# Looking among crystals that contain arsenic for a set volume per atom

A volume per atom of 15.18 Å³, to within 0.40 Å³, is wanted from among 12 crystals that contain arsenic. The volume per atom is worked out in VASP with PBE+U, one crystal at a time. Each candidate's mean atomic mass is known beforehand. The values are as follows.

| candidate | structure | mean atomic mass (u) |
|---|---|---|
| Tl2NiAsO4 | P2_1 | 75.80 |
| TlCoAsO4 | C2/c | 57.46 |
| Na3Gd3IrAs4 | P6_3mc | 93.88 |
| VNiAsO5 | C2/c | 33.07 |
| Gd2Ni12As4P3 | P-6 | 67.21 |
| Mg2MnAs2O9 | I4cm | 28.38 |
| Ba2Eu2As2O | Cmce | 106.35 |
| Gd5Ni9As4P3 | P-6 | 81.29 |
| NiBiAsO5 | P-1 | 52.82 |
| SrV2As2O10 | Fdd2 | 33.29 |
| KCoAsO4 | R-3 | 33.85 |
| Gd2AsP5 | C2/m | 68.04 |

Earlier results suggest a rule for crystals that contain arsenic. Those with a higher mean atomic mass mostly show a larger volume per atom, and the next candidate is picked accordingly. Starting with Na3Gd3IrAs4, the result is 24.01 Å³. Above the target, so the search moves to a lower mean atomic mass. NiBiAsO5, with 52.82 u, gives 13.65 Å³. Joining the last two points with a straight line gives a mean atomic mass near 58.88 u. TlCoAsO4, with 57.46 u, is nearest among the rest and gives 18.25 Å³. The search ended without a match. The results so far and the rule guiding the search put the mean atomic mass of the wanted crystal between 52.82 u and 57.46 u. No untried candidate falls in that range. The closest result was that of NiBiAsO5, at 13.65 Å³.